### Finding the biaxial strain in the (001) plane that gives GeSnSe4 (I-4) the wanted volume per atom

Using PBE in VASP, I search for the biaxial strain in the (001) plane at which the volume per atom of GeSnSe4 (I-4) equals 32.263 Å³, within 0.030 Å³. The settings at which I am able to carry out runs are -0.75, 0, +0.75 and +1.5 %.

At 0 % the calculation gives 32.024 Å³.

My result is too low at this point. Since stretching a crystal usually gives it more volume, the next setting should be +0.75 %. It gives 32.256 Å³.

That is close enough to the target of 32.263 Å³, and I stop after two runs.